We seek, among 11 crystals of space group P2/m that contain germanium, one whose shear modulus is 40 GPa within 4 GPa, calculating the shear modulus of one candidate at a time with MACE-MPA-0 in MACE. Formation energy of the candidates, from earlier calculations:

```
candidate	formation energy (eV/atom)
ZnFe6Ge	0.07
Ti3GeO8	-2.83
Zr3GeO8	-3.01
Hf3GeO8	-3.17
SiGe2SnO8	-1.97
Cd4SiGeO8	-1.61
SiGe3O8	-2.02
Ge4Te2SeS	-0.14
Co5Si3Ge2	-0.27
Ge2Sn4Se3S3	-0.33
SiGeSn2O8	-1.96
```

In earlier results for crystals of space group P2/m that contain germanium, the shear modulus is mostly lower where the formation energy is higher. This is used to select among the candidates.

1. The first candidate is SiGe3O8. Its shear modulus: 145 GPa.
2. Since the last result is too high, the next candidate has a higher formation energy: Ge4Te2SeS, at -0.14 eV/atom, giving 33 GPa.
3. The linear estimate for the formation energy is about -0.26 eV/atom, and of the remaining candidates Co5Si3Ge2 comes nearest, with -0.27 eV/atom. It gives 42 GPa.

This crystal is the one sought, and the search ends.